The search seeks, among 10 crystals that contain carbon, one with a density of 6.42 g/cm³ to within 0.20 g/cm³, calculating each candidate in turn with PET-OMat-S in UPET.

The candidates, with their known mean atomic mass:

| candidate | structure | mean atomic mass (u) |
|---|---|---|
| Ge13C3 | Cm | 61.26 |
| TaNb2C3 | I4/mmm | 67.13 |
| PdSiC | half-Heusler | 48.84 |
| TaC | R3m | 96.48 |
| ZrHf2TiC2N2 | P3m1 | 68.51 |
| TaSi7C8 | R3m | 29.60 |
| BaHfCCl | R3m | 90.82 |
| ScNbInC | P-6m2 | 66.17 |
| SrCoCO2 | P4/mmm | 38.11 |
| Si4Ge3C | Amm2 | 42.78 |

Earlier results for crystals that contain carbon show that those with a higher mean atomic mass mostly have a higher density, which guides the choice of candidates.

TaNb2C3 is taken first and gives 9.81 g/cm³. The value is too high. SrCoCO2 is calculated next, because its mean atomic mass of 38.11 u is lower. The result is 5.26 g/cm³. A straight line through the last two results puts the target at a mean atomic mass of about 45.51 u. Of those left, Si4Ge3C comes nearest (42.78 u) and gives 3.82 g/cm³. Contrary to the rule of thumb, Si4Ge3C departs further from the target, showing that mean atomic mass does not decide alone. To raise the result, ScNbInC, with a higher mean atomic mass of 66.17 u, is calculated next: 6.42 g/cm³. This crystal is therefore the one sought, and the search ends.